Determination of the biaxial strain in the (001) plane at which AgRu5WMo (Amm2) attains a target volume per atom

The aim is to find the biaxial strain in the (001) plane at which the volume per atom of AgRu5WMo (Amm2) equals 14.23 Å³ to within 0.02 Å³. Calculations were performed with PBEsol in VASP. Calculations are available only at 0, +0.8, +1.6 and +2.4 %.

The initial calculation at 0 % yields 14.11 Å³.
The result is too low. The side of the next step is fixed by the fact that stretching a crystal usually gives it more volume, and the run at +1.6 % gave 14.38 Å³.
From a straight line through the previous two runs, the target is expected at about +0.71 %. The next run was therefore made at +0.8 % and gives 14.24 Å³.
This meets the target within the tolerance, so the search terminates.